Target: minimum direct gap of 0.8 eV, tolerance 0.2 eV. Candidates: 9 crystals of space group I-4m2 that contain tin. Method: HSE06@PBE. Program: GPAW 26.7.0. Calculations are made one candidate at a time. Atomic positions and cell parameters were taken from a preceding PBEsol relaxation. Candidates and their known mean atomic mass:

```
candidate   mean atomic mass (u)
SnSiO4                      35.1
GeSnO4                      42.6
Si2SnC3                     35.2
HfSiGeSnO8                  43.8
Sn2CO2                      56.3
Si5Sn                       43.2
HfSi2SnO8                   40.1
Si3GeSn2                    65.7
SiSn2PbO8                   50.1
```

For crystals of space group I-4m2 that contain tin, earlier results indicate that mean atomic mass and minimum direct gap mostly move in opposite directions: a higher mean atomic mass goes with a smaller minimum direct gap. This relation is used to select candidates.

Starting with Sn2CO2, the calculation yields a minimum direct gap of 1.3 eV. The value is too high. Si3GeSn2, with its higher mean atomic mass of 65.7 u, is calculated next and yields 0.8 eV. The result agrees with the target of 0.8 eV within the tolerance. This crystal is therefore the one sought, found after two runs.